We sought to identify which of 12 films that contain carbon has a work function of 3.64 eV, to within 0.04 eV, by calculating the work function of one candidate at a time with PBE in VASP. Values of mean nearest-neighbour distance for each candidate, taken from earlier calculations, are listed below.

\begin{tabular}{lrrr}
\hline
candidate & crystal structure & film & mean nearest-neighbour distance (Å) \\
\hline
TaNbC2(10-10) & R-3m & 4.6 Å & 2.058 \\
Ta2VCN2(010) & Amm2 & 18.1 Å & 1.994 \\
VWCN(11-20) & R3m & 6.1 Å & 1.949 \\
Hf3V2W5C5(11-20) & – & 8 Å, V at the surface & 2.093 \\
NbW3C4(100) & Imm2 & 5.9 Å & 2.093 \\
Nb2CN(11-20) & P3m1 & 9.9 Å & 2.023 \\
HfTaNbC3(110) & I4mm & 6.8 Å & 2.187 \\
Ta2VC3(10-10) & P-3m1 & 10.8 Å & 2.068 \\
TaNb2C3(001) & Immm & 9.5 Å & 2.168 \\
TaVC2(110) & P4/mmm & 4.4 Å & 2.074 \\
ZrNbCN(110) & P4/mmm & 6.9 Å & 2.203 \\
NbVC2(110) & P4/mmm & 6.5 Å & 2.097 \\
\hline
\end{tabular}

Earlier data for films that contain carbon suggest that the mean nearest-neighbour distance and the work function vary in opposite directions: where the mean nearest-neighbour distance is larger, the work function is mostly smaller. The choice of candidates followed this pattern.

The initial candidate was NbW3C4(100), whose work function came out at 4.34 eV.

To lower the value, a candidate with a larger mean nearest-neighbour distance was selected. ZrNbCN(110), with 2.203 Å, gave 2.94 eV.

Fitting a straight line to the last two results suggests a mean nearest-neighbour distance of roughly 2.148 Å. TaNb2C3(001), at 2.168 Å, is the closest of the candidates left and gave 3.77 eV.

A linear estimate based on the two latest results puts the target near a mean nearest-neighbour distance of 2.173 Å. The nearest remaining candidate is HfTaNbC3(110), with 2.187 Å, which yielded 3.37 eV.

On the basis of the results obtained so far and the rule that guided the search, the sought crystal should have a mean nearest-neighbour distance between 2.168 Å and 2.187 Å. None of the untried candidates falls within this range. The closest value found was that of TaNb2C3(001), at 3.77 eV.